Selecting from crystals of space group R-3m by maximum zone-centre phonon frequency without LO shift

Among 11 crystals of space group R-3m, the search looks for a maximum zone-centre phonon frequency without LO shift of 422.2 cm⁻¹, within 9.0 cm⁻¹. Each candidate receives its own calculation with PET-OMat-S in UPET.

The table below gives the known mean atomic mass for all candidates.

| candidate | mean atomic mass (u) |
|---|---|
| KAsS2 | 44.5 |
| Fe2Co4AgSi | 60.4 |
| EuMnO2 | 59.7 |
| Mn3Fe5Pt2 | 83.4 |
| Co3Ge2S2 | 55.2 |
| In2Ni3Cu3 | 74.5 |
| Y2ScGaN4 | 43.6 |
| Co3Pt2Si10 | 56.5 |
| Mn2InNi4Sb | 72.7 |
| Li2ScTiRh4 | 64.8 |
| K4CuP2 | 40.3 |

Among crystals of space group R-3m, a higher mean atomic mass mostly goes with a lower maximum zone-centre phonon frequency without LO shift, according to earlier results. The search uses this to choose candidates.

The search starts with Mn3Fe5Pt2, whose maximum zone-centre phonon frequency without LO shift comes out at 267.4 cm⁻¹.

Too low. A candidate with a lower mean atomic mass follows, namely Li2ScTiRh4 at 64.8 u, and yields 422.1 cm⁻¹.

With this match, the search concludes after two runs.